Search over the biaxial strain in the (11-20) plane for a target mean nearest-neighbour distance of TaWSe3S (P3m1)

Calculations with rVV10 in the unnamed code were used to establish the biaxial strain in the (11-20) plane at which TaWSe3S (P3m1) attained a mean nearest-neighbour distance of 2.5606 Å, with a tolerance of 0.0020 Å. The grid of settings comprised -3.6, -2.4, -1.2 and 0 % only.

The initial setting was -3.6 %, giving 2.5245 Å. Because stretching a crystal usually moves its atoms apart, and the result up to that point was too low, -2.4 % was chosen next. It gave 2.5365 Å. According to a linear estimate based on the last two runs, the target lay at about 0.0 %. The next run was therefore made at 0 %, giving 2.5608 Å. This agreed with the target of 2.5606 Å within the tolerance, and no more runs were needed after three runs.